## Which biaxial strain in the (0001) plane gives CdZnS2 (P3m1) the band gap we want

Here's the question. At what biaxial strain in the (0001) plane does the band gap of CdZnS2 (P3m1) reach 1.252 eV, within 0.006 eV? We answer it with PBEsol calculations in VASP 6.6.1. We can't pick any setting we like. We can run at -2, -1, 0, +1 and +2 %, and only there.

First run: +2 %. Result: 1.318 eV. Too high at the extreme setting. So we can drop that end and look only the other way. +1 % is next. The result is 1.307 eV. That step went the right way, but not far enough. So we go further, to 0 %. We get 1.285 eV.

We're closer, but not there yet. Keep going, to -2 %. That gives 1.201 eV. Put a straight line through those two points. The target sits at roughly -0.8 %. We run -1 %, the nearest setting, and get 1.250 eV. That is within the tolerance. We stop here.